Screening of crystals that contain cadmium for a specified minimum direct gap

To determine which of 10 crystals that contain cadmium has a minimum direct gap of 4.85 eV (tolerance 0.10 eV), successive HSE06@PBE calculations were performed in GPAW 26.7.0, one candidate at a time. All calculations were carried out on structures relaxed beforehand with PBEsol. The mean atomic mass of every candidate is known in advance and is given in the following table.

```
candidate,structure,mean atomic mass (u)
CdH2O2,Cm,29.28
CdZnS2,Cm,60.48
Li2CdGeO4,C2/m,32.86
Cd4HgTe5,Cm,128.82
Mg2ZnCdS4,Pm,44.33
ZnCd2SeS2,Imm2,72.22
Cd6TeSe3S2,P31m,91.92
K2CdH4,I4/mmm,27.81
MgHf2CdO6,Pmn2_1,58.97
Cs2CdSe2O6,R-3m,57.47
```

In previous work on crystals that contain cadmium, crystals with a higher mean atomic mass were found for the most part to have a smaller minimum direct gap. This observation informed the order in which candidates were examined.

1. The search started with Cs2CdSe2O6, yielding 5.52 eV.
2. With the result above the target, the search moved to ZnCd2SeS2, whose mean atomic mass is higher at 72.22 u, and obtained 2.10 eV.
3. Joining the last two results by a straight line gives a mean atomic mass of approximately 60.36 u for the target. The candidate nearest to this, CdZnS2 (60.48 u), returned 2.54 eV.
4. To raise the value, a candidate with a lower mean atomic mass was selected. MgHf2CdO6, with 58.97 u, gave 4.84 eV.

This crystal thus satisfies the target of 4.85 eV and concludes the search.